For GaAu5 (R32), the density is to be brought to 17.28 g/cm³, within 0.01 g/cm³, by varying the biaxial strain in the (11-20) plane. Calculations with PBEsol in VASP supply the values. No setting other than -1, 0, +1 and +2 % is available for a run.

At 0 %, the starting point, the result is 17.34 g/cm³. It is established that stretching a crystal usually lowers its density. With the value so far too high, the search continues at +2 %. The result is 17.21 g/cm³.

The last two runs, joined by a straight line, meet the target near +0.9 %. Of the available settings, +1 % is closest. It gives 17.28 g/cm³. With the target at 17.28 g/cm³, the result falls within the tolerance. The search therefore stops.